The task was to find a crystal with a maximum atomic spin moment of 6.69 μB, within 0.01 μB, among 12 crystals that contain europium. Calculations used PBE+U in VASP, one crystal after another. The volume per atom of every candidate was already known from earlier calculations. Here they are.

| candidate | structure | volume per atom (Å³) |
|---|---|---|
| EuCrBC | Pmmn | 13.5 |
| Na10EuCd12 | I-43m | 31.2 |
| Eu2MgGa2 | P4/mbm | 28.0 |
| LiEuRh | Pnma | 21.1 |
| Eu2Al8Fe | P4/mmm | 19.2 |
| Na4Eu2SnP4 | Cc | 26.3 |
| EuNi9As5 | P6_3/mmc | 14.7 |
| EuIr12B6 | R-3m | 13.2 |
| EuAl7Cu3 | R-3c | 17.0 |
| EuCd9Ni2 | P6/mmm | 22.3 |
| Eu8Ga3Co | P6_3mc | 32.0 |
| Eu4HfAl15 | R-3m | 20.1 |

We relied on a trend seen in crystals that contain europium. Where the volume per atom was larger, the maximum atomic spin moment was mostly larger too. The next candidate was picked on that basis.

We started with Na10EuCd12. It gave 6.76 μB. This was too high. We picked EuCd9Ni2, with a smaller volume per atom of 22.3 Å³. The result was 6.75 μB. The result was above the target. We chose EuNi9As5, whose volume per atom was smaller at 14.7 Å³. It gave 6.73 μB. That was too high. So a crystal with a smaller volume per atom came next: EuIr12B6, with 13.2 Å³. It gave 6.69 μB. This crystal met the target of 6.69 μB. The search ended.